Ionisation energy across films with (110) faces: searching for a target value

Out of 8 films with (110) faces, the goal is one with an ionisation energy of 5.82 eV, within 0.06 eV. Candidates are calculated one after another with AM05 in SIESTA. The crystal structures were relaxed beforehand with PBE, not with the method used for these values.

For each candidate, the band gap is known from earlier work. The table lists them.

```
candidate     crystal structure             film  band gap (eV)
SiO2(110)                   I-4           18.8 Å          3.950
GeSn(110)           zinc blende  6.6 Å, H-capped          1.006
MgO(110)            zinc blende            8.2 Å          2.798
InCuSe2(110)              I-42d            4.2 Å          1.361
Ge(110)                 diamond  8.1 Å, H-capped          0.967
ZnSe(110)           zinc blende            8.1 Å          2.103
GaAgSe2(110)              I-42d            6.4 Å          1.626
GePb(110)           zinc blende            4.6 Å          0.406
```

Looking at earlier results for films with (110) faces, the ones with a larger band gap mostly show a higher ionisation energy, so the band gap serves as a guide in the choice.

The first candidate is InCuSe2(110), and its ionisation energy comes out at 5.21 eV. We are below the target, so I chose GaAgSe2(110), which has a larger band gap (1.626 eV). The calculation gives 5.72 eV. A straight line through the last two results puts the target at a band gap of about 1.678 eV. Of the remaining candidates, ZnSe(110) comes nearest (2.103 eV), and it gives 5.82 eV. So this crystal is the one, found after three runs.